# Finding the biaxial strain in the (0001) plane at which HfS2 (CdI2 type) reaches a target refractive index

For HfS2 (CdI2 type), we searched for the biaxial strain in the (0001) plane yielding a refractive index of 2.884 within 0.020, with each run calculated at the PBE+D3(BJ) level in VASP. Runs can be carried out only at -3, -1.5, 0, +1.5 and +3 %, with no intermediate settings.

Starting at 0 %, we obtain 3.006.
Being too high, this value called for a second run to establish the direction, and at +1.5 % we find 2.938.
The linear estimate based on the last two runs is about +2.7 %, and the closest setting that can be used, +3 %, gives 2.888.
The value is within the tolerance, which ends the search.